Here it is shown how the biaxial strain in the (0001) plane can be found at which the minimum optical phonon frequency of Al3CuPt (P3m1) equals 103.8 cm⁻¹ to within 1.0 cm⁻¹. Each run is a calculation with r2SCAN in the unnamed plane-wave code. The choice of settings is limited, since a run can be set up only at -1, 0, +1 and +2 %.

The first run is made at 0 %, and a value of 117.9 cm⁻¹ is obtained. This value is too high. From a single run it cannot be told in which direction to go, so a second run is made at +2 %. It gives 103.7 cm⁻¹.

This is within the tolerance, so the search is complete. When the results of the runs are interpolated, a setting of about +1.99 % is found for exactly 103.8 cm⁻¹.